I sought, among 9 crystals of space group P6_3/mmc, a crystal with a formation energy of −0.6307 eV/atom within 0.0600 eV/atom. The formation energy was computed with MACE-MPA-0+D3(BJ) in MACE, one candidate at a time.

For each candidate I already have the volume per atom from previous calculations, which the following table lists.

| candidate | volume per atom (Å³) |
|---|---|
| GeO2 | 21.217 |
| Ag2CO3 | 14.123 |
| ScN | 13.073 |
| KLiO2 | 13.227 |
| Na3Sb | 27.497 |
| InS | 27.120 |
| MoSe2 | 20.369 |
| InSe | 30.354 |
| LiNbO2 | 9.850 |

To choose among the candidates, I rely on a trend seen in earlier results for crystals of space group P6_3/mmc: where the volume per atom is larger, the formation energy is mostly higher as well.

I began with GeO2, for which the formation energy comes out as −1.6691 eV/atom. As the value is too low, I went on to InSe, whose volume per atom of 30.354 Å³ is larger. The calculation gives −0.5066 eV/atom. A straight line through the last two results puts the target at a volume per atom of about 29.379 Å³. Of the remaining candidates, Na3Sb comes nearest, at 27.497 Å³, and it gives −0.4415 eV/atom. Contrary to expectation, Na3Sb moves the result away from the target. The volume per atom is thus only a partial guide, but I keep to the search. Since the value exceeds the target, the next candidate should have a smaller volume per atom. I chose InS (27.120 Å³) and obtained −0.6177 eV/atom. With this, I have found the crystal sought. The search took four runs.